# The minimum direct gap of InCuO2 (R-3m) as a function of biaxial strain in the (0001) plane

Calculations with PBE in VASP 6.6.1 are used to answer one question: at which biaxial strain in the (0001) plane does InCuO2 (R-3m) reach a minimum direct gap of 0.561 eV, within 0.004 eV? Only a fixed set of settings can be run: -2, -1, 0, +1 and +2 %.

The search begins at 0 %, and this run gives 0.586 eV. We are above the target so far. To learn which way to go, we calculate at +2 % as well, which gives 0.537 eV.

The last two runs define a straight line. It meets the target at about +1.0 %, so we take the nearest setting, +1 %. The result is 0.563 eV. This is within the tolerance of the target, so the search ends after three runs.